The aim of this part is to find the strain along [010] under uniaxial stress at which the minimum direct gap of La2LuYO6 (Pm) reaches 4.08 eV, to within 0.01 eV, using PBE calculations in Quantum ESPRESSO. Only the settings -3.6, -2.4, -1.2 and 0 % were available for the runs.

The first run, at −2.4 %, gives 4.16 eV. This value is higher than the target, and to find out which way to go a second run was made at −3.6 %, which gives 4.08 eV. That is within the tolerance, so this run concluded the search.